Among 13 sheets that contain tellurium, an ionisation energy of 5.411 eV (tolerance 0.020 eV) is sought. Each candidate is calculated in turn with LDA using CP2K. The crystal structures had been relaxed beforehand with PBE+D3(BJ).

Candidates and their band gap, from prior calculations:

\begin{tabular}{lrr}
\hline
candidate & form & band gap (eV) \\
\hline
CrSiTe3 & 2 layers & 0.48 \\
MnBi2Te4 & parallel, Te over a deeper Te & 0.52 \\
CrGeTe3 & single layer & 0.28 \\
Ga2In2TeS3 & single layer & 1.00 \\
BiSb3Te6 & single layer & 0.78 \\
BiSbTe3 & 2 layers & 0.45 \\
Sc2Sb2Te3S3 & 2 layers & 0.71 \\
Sb4Te3S3 & single layer & 0.54 \\
Bi2Sb4Te9 & 2 layers & 0.43 \\
Bi4Sb2Te9 & single layer & 0.79 \\
BiSbTe2S & 2 layers & 0.50 \\
In3TeSeS & single layer & 1.38 \\
Bi3SbTe6 & 2 layers & 0.49 \\
\hline
\end{tabular}

Earlier results for sheets that contain tellurium show that those with a larger band gap mostly have a higher ionisation energy. This guides the choice.

1. The first candidate is MnBi2Te4, with a calculated ionisation energy of 4.761 eV.
2. This is too low, so the next candidate has a larger band gap: Ga2In2TeS3, with 1.00 eV. It gives 5.589 eV.
3. A straight line through the last two results puts the target at a band gap of about 0.90 eV. Of the remaining candidates, Bi4Sb2Te9 comes nearest, with 0.79 eV. It gives 5.345 eV.

The search ended without a match. The wanted crystal should have a band gap between 0.79 eV and 1.00 eV. None of the untried candidates lies in this interval. Closest: Bi4Sb2Te9, with 5.345 eV.